## Finding a crystal with a target surface energy among films that contain indium

The question here is which of 11 films that contain indium has a surface energy of 0.381 J/m², within 0.050 J/m². The surface energy was calculated with PET-OMat-S in UPET 0.3.1, for one candidate at a time.

The table below gives the mean nearest-neighbour distance for each candidate, as obtained in earlier calculations.

\begin{tabular}{lrrr}
\hline
candidate & crystal structure & film & mean nearest-neighbour distance (Å) \\
\hline
AgInTe2(100) & P-42\_1m & 3.7 Å & 2.7315 \\
ScInN2(010) & C2/m & 4.9 Å & 2.2030 \\
InNi4Sb(11-20) & P-6m2 & 8.6 Å & 2.5284 \\
InAs(110) & zinc blende & 10.9 Å & 2.6665 \\
AlIn4P5(11-20) & R3m & 4.1 Å & 2.4570 \\
InCuSeS(010) & Cc & 8.1 Å & 2.3575 \\
AlInS3(11-20) & R3c & 9.5 Å & 2.3446 \\
GaIn2Sb2As(11-20) & P3m1 & 8.8 Å & 2.6808 \\
Al2GaInTe3Se(010) & Immm & 11.7 Å & 2.8045 \\
InAuTeSe(11-20) & R3m & 4.5 Å & 2.6055 \\
Ga3InC3(11-20) & P-6m2 & 8.6 Å & 1.9923 \\
\hline
\end{tabular}

For films that contain indium, earlier results indicate that the surface energy is mostly lower where the mean nearest-neighbour distance is larger. The choice of candidates follows this trend.

The search begins with AgInTe2(100). Its surface energy is 0.172 J/m². The value lies below the target. A crystal with a smaller mean nearest-neighbour distance is therefore next: InAs(110), whose mean nearest-neighbour distance is 2.6665 Å. It gives 0.451 J/m². A linear estimate from the last two results places the target near a mean nearest-neighbour distance of 2.6828 Å. The closest remaining candidate is GaIn2Sb2As(11-20), at 2.6808 Å, which gives 0.379 J/m². This crystal therefore meets the requirement, and no further candidates need to be calculated.